This part of the data set asks which of 10 crystals of space group Imm2 has a band gap of 4.55 eV, within 0.10 eV. The band gap is calculated for one candidate at a time with PBE in the unnamed code. The following table collects the formation energy of the candidates, as found in earlier calculations.

```
candidate     formation energy (eV/atom)
Nb2AsP                             -0.86
TaNbN2                             -1.14
CsInBrF2                           -2.07
LuYAl2O6                           -3.24
In3Ag2Au3Pd4                       -0.30
CsGaBrF2                           -2.09
CdHgPb3Se5                         -0.37
ZrNb2V2N5                          -1.08
Zn3CdHgSe5                         -0.58
CsAlBrF2                           -2.39
```

Within crystals of space group Imm2, previous results show an opposite trend between the two properties: as the formation energy increases, the band gap mostly decreases. The next candidate is chosen with this in mind.

The search starts with CsGaBrF2, whose band gap turns out to be 3.16 eV.

The last result is too low, so a crystal with a lower formation energy is next: LuYAl2O6, whose formation energy is -3.24 eV/atom. It gives 4.53 eV.

This crystal meets the target of 4.55 eV, which ends the search.